### Finding a crystal with a chosen density of states near the Fermi level among crystals of two elements

The task is to find, among 10 crystals of two elements, one whose density of states near the Fermi level is 0.304 states/eV per atom to within 0.020 states/eV per atom. Each candidate is calculated in turn with PBE+D2 in Quantum ESPRESSO. The crystal structures used here had been relaxed beforehand with PBEsol.

The mean atomic mass is already known for every candidate, as listed below.

\begin{tabular}{lr}
\hline
candidate & mean atomic mass (u) \\
\hline
Al6In (C2/m) & 39.53 \\
LiAl3 (Cu3Au type) & 21.97 \\
MgAl4 (P-1) & 26.45 \\
Al4Co (I4/m) & 33.37 \\
CoRu7 (Im-3m) & 95.80 \\
CoCu2 (CdI2 type) & 62.01 \\
FeCo (CsCl type) & 57.39 \\
ScN (rock salt) & 29.48 \\
TiZn3 (Cu3Au type) & 61.00 \\
TiSi (Pnma) & 37.98 \\
\hline
\end{tabular}

Among crystals of two elements, a higher mean atomic mass mostly goes with a higher density of states near the Fermi level, according to earlier results. This helps us choose the next candidate.

The first candidate is FeCo, and its density of states near the Fermi level comes out as 0.682 states/eV per atom.

The result is above the target. The next candidate should have a lower mean atomic mass, so we take Al6In (39.53 u) and obtain 0.396 states/eV per atom.

A straight line through the last two results puts the target at a mean atomic mass of about 33.78 u. Of the remaining crystals, Al4Co comes nearest (33.37 u), and it gives 0.469 states/eV per atom.

The result for Al4Co moved away from the target, against the rule of thumb. So the mean atomic mass is not all that counts, and we continue. We are above the target, so we move to MgAl4, with a lower mean atomic mass of 26.45 u. Its result is 0.379 states/eV per atom.

We are above the target, so we move to LiAl3, with a lower mean atomic mass of 21.97 u. Its result is 0.311 states/eV per atom.

This crystal meets the requirement, and we stop here after five runs.